Sought: the biaxial strain in the (0001) plane at which ZnCdHgS3 (P3m1) has a strain normal to the plane of 0.740 %, within 0.200 %. Calculations with PBE+D3(BJ) in GPAW. The available settings are limited to -2, -1, +1 and +2 %.

At +1 %: -0.834 %. The value so far is too low. Since a crystal that is stretched in a plane usually gets thinner across it, the next setting is -1 %, which gives 0.841 %. That matches 0.740 % within tolerance, and the search stops here, after two runs.